The search varies the strain along [100] under uniaxial stress until the volume per atom of HfSi (Pnma) matches 16.540 Å³ within 0.010 Å³, using PBEsol in VASP 6.6.1. Only the settings -2, -1, 0, +1 and +2 % are available for this search.

The initial setting is 0 %, and the result is 16.680 Å³. So far the result is too high, and stretching a crystal usually gives it more volume. The next run therefore uses −1 % and yields 16.612 Å³. A straight line through the two latest results meets the target near −2.1 %. The closest available setting is −2 %, which gives 16.545 Å³. This lies within the tolerance, so the search stops here.